Which of these 16 crystals of three elements has a maximum zone-centre phonon frequency without LO shift of 572.1 cm⁻¹, within 20.0 cm⁻¹? To find out, we calculate the maximum zone-centre phonon frequency without LO shift candidate by candidate, with PBEsol in the unnamed plane-wave code.

Earlier calculations provide the mean nearest-neighbour distance of every candidate, which we collect here.

| candidate | structure | mean nearest-neighbour distance (Å) |
|---|---|---|
| Ir2SiGe | Heusler | 2.62 |
| Al3Ga2Sb5 | C2 | 2.65 |
| PdRuGe | half-Heusler | 2.48 |
| Ge2SnN4 | Imma | 1.96 |
| TiPdSi | P4/nmm | 2.57 |
| Ga3In4As7 | R3m | 2.52 |
| Al2Ga3As5 | R3m | 2.45 |
| GaIn3As4 | Pmm2 | 2.55 |
| MnPbO2 | Cmcm | 1.99 |
| TiNbMo2 | Heusler | 2.74 |
| KTaO2 | P6_3/mmc | 2.26 |
| CdPbO3 | R-3 | 2.17 |
| CaAg2O2 | I4_1/amd | 2.10 |
| FeRu2Sn | Heusler | 2.66 |
| HfTiSi | P4/nmm | 2.67 |
| CuGe2As3 | Cc | 2.36 |

For crystals of three elements, earlier results suggest a simple trend: the mean nearest-neighbour distance and the maximum zone-centre phonon frequency without LO shift tend to move in opposite directions, so a larger mean nearest-neighbour distance mostly means a lower maximum zone-centre phonon frequency without LO shift. We let this trend guide the search. For TiPdSi, the first crystal we calculate, the maximum zone-centre phonon frequency without LO shift is 445.5 cm⁻¹. The result is below the target. We therefore choose a candidate with a smaller mean nearest-neighbour distance, namely Al2Ga3As5 at 2.45 Å, and obtain 375.5 cm⁻¹. Against our rule of thumb, Al2Ga3As5 takes us away from the target. Other factors besides the mean nearest-neighbour distance must matter, and we proceed with the search. Since the value is too low, the next candidate should have a smaller mean nearest-neighbour distance. We take CdPbO3, with 2.17 Å, which gives 525.4 cm⁻¹. From a linear estimate based on the last two runs, the target should lie at a mean nearest-neighbour distance near 2.08 Å. The closest candidate left is CaAg2O2, with 2.10 Å. Its result is 562.9 cm⁻¹. With this, the target of 572.1 cm⁻¹ is met, and the search among the crystals ends.